Among 9 crystals of three elements, I looked for a volume per atom of 16.91 Å³ to within 0.70 Å³, calculating one candidate at a time with r2SCAN in VASP 6.6.1.

Here is the mean atomic mass of each candidate, known in advance:

```
candidate,structure,mean atomic mass (u)
LaScGe,I4/mmm,85.50
CaBe2As2,P-3m1,41.59
InSbO4,P3_121,50.10
Cd2SeS,I-42d,83.96
W3P2N,R32,104.58
Al7InN8,Cmmm,25.98
Ga6Sb5P,Cm,88.18
MgZn2O3,P-3m1,33.84
ScTlS2,P6_3/mmc,78.36
```

Among crystals of three elements, earlier results suggest that a higher mean atomic mass mostly goes with a larger volume per atom. That gave me a way to choose.

1. I began with Ga6Sb5P and got 27.32 Å³.
2. The value is too high, so the next candidate has a lower mean atomic mass: InSbO4, at 50.10 u, giving 16.57 Å³.

With this, the search is over: this crystal is the one I was after.